You wanted to know what pressure brings the density of AlInCu2O4 (P-6m2) to 5.896 g/cm³, give or take 0.010 g/cm³. I ran MACE-MPA-0 calculations in MACE 0.3.16 to find out. I should mention that I'm limited to 0, 2, 4 and 6 GPa, and runs at any other setting aren't possible.

The first run, at 0 GPa, gave 5.638 g/cm³. Because pressure raises the density, a value that is too low tells you which side of the range to search. I therefore went to 2 GPa and got 5.729 g/cm³. Drawing a straight line through the last two results gives about 5.7 GPa for the target. The closest setting I could use was 6 GPa, and there the result was 5.899 g/cm³. That falls within the tolerance, so no further runs were needed.

I've listed every run below in the order it was carried out.

| pressure (GPa) | density (g/cm³) |
|---|---|
| 0 | 5.638 |
| 2 | 5.729 |
| 6 | 5.899 |